Target: a Fermi velocity of 3.977 ×10⁵ m/s for CoPt (R-3m), within 0.020 ×10⁵ m/s. The strain along [0001] under uniaxial stress is varied in PBE runs with FLEUR MaX-R8.1. The structures were relaxed beforehand with PBEsol, a different method. Calculations can be done at -4.5, -3, -1.5 and 0 % and at no other settings.

The first run, at 0 %, gives 4.077 ×10⁵ m/s.

Because the first run already sits at the end of the available range and its result is too high, the search continues on the one remaining side with -3 %, which yields 3.866 ×10⁵ m/s.

Drawing a straight line through the last two results puts the target near -1.4 %. The closest available setting is -1.5 %, which gives 3.980 ×10⁵ m/s.

This meets the target of 3.977 ×10⁵ m/s within tolerance, and no further runs are needed.